## Target band gap for WMoS4 (single layer): search over biaxial strain in its plane

The search looks for the biaxial strain in its plane that brings the band gap of WMoS4 (single layer) to 1.2 eV within 0.1 eV, using PBEsol calculations in VASP 6.6.1. Runs are possible only at 0, +1.5, +3 and +6 %.

Run 1 at +6 %: 0.6 eV. The first run used an end of the available range and gave a value below the target. Only settings on one side remain, so +3 % is run next. It gives 1.2 eV. This meets the target 1.2 eV within the tolerance. The search ends here, after two runs.